Which of these 9 films that contain selenium has a surface energy of 0.74 J/m², within 0.02 J/m²? To answer that, the candidates were calculated one at a time with LDA in VASP 6.6.1.

Earlier calculations give the mean nearest-neighbour distance for every candidate, listed here:

| candidate | crystal structure | film | mean nearest-neighbour distance (Å) |
|---|---|---|---|
| Mg2SeS(11-20) | R3m | 6.1 Å | 2.402 |
| InTlSe2(101) | I4/mcm | 7.6 Å | 2.672 |
| BeSe(110) | zinc blende | 9.0 Å | 2.166 |
| TaSeN(010) | P2_1/c | 5.7 Å | 2.134 |
| LiSbSe2(010) | Cm | 11.2 Å | 2.604 |
| Zn2TeSe(11-20) | P3m1 | 8.2 Å | 2.421 |
| Mg4Se3S(11-20) | R3m | 10.3 Å | 2.460 |
| Ag2Se(100) | Cmcm | 4.5 Å | 2.454 |
| Ge2Sb2Se5(010) | Cm | 5.6 Å | 2.538 |

Among films that contain selenium, a larger mean nearest-neighbour distance has mostly gone with a lower surface energy in earlier results. I used that to guide the choice.

Starting with Mg4Se3S(11-20), the calculated surface energy is 0.60 J/m².

Since the value falls short, the next candidate is Mg2SeS(11-20), whose mean nearest-neighbour distance of 2.402 Å is smaller. The result is 0.66 J/m².

The result is below the target. I therefore moved to a crystal with a smaller mean nearest-neighbour distance, namely BeSe(110) (2.166 Å), which gives 0.74 J/m².

With 0.74 J/m², BeSe(110) is close enough to 0.74 J/m². That makes three runs altogether.